The minimum direct gap of 9 crystals that contain silicon is computed candidate by candidate at the PBE level in GPAW until a value of 3.586 eV within 0.100 eV is obtained. Earlier calculations provide the volume per atom of every candidate, and these values are collected below.

| candidate | structure | volume per atom (Å³) |
|---|---|---|
| SiGe5N8 | R-3m | 9.98 |
| Si3Ge | Cm | 22.90 |
| SiGe4SnN8 | C2/m | 10.52 |
| BeSiN2 | I-42d | 8.55 |
| Si3N4 | P31c | 10.78 |
| Si6GeC5 | P31m | 12.01 |
| Si3GeSn2 | I-4m2 | 25.88 |
| SiGePbO6 | P2 | 18.24 |
| ZnSiO3 | R32 | 9.22 |

Earlier results for crystals that contain silicon show that a larger volume per atom mostly goes with a smaller minimum direct gap, and this trend is used to guide the choice of candidates.

The search begins with Si3Ge, for which a minimum direct gap of 0.412 eV is calculated. Since this result is too low, a crystal with a smaller volume per atom is selected next: ZnSiO3, with 9.22 Å³, which gives 3.386 eV. The result lies below the target, and the next candidate is therefore BeSiN2, whose volume per atom is smaller at 8.55 Å³. A value of 3.543 eV is obtained. This result is within the tolerance, so this crystal was identified as the one sought.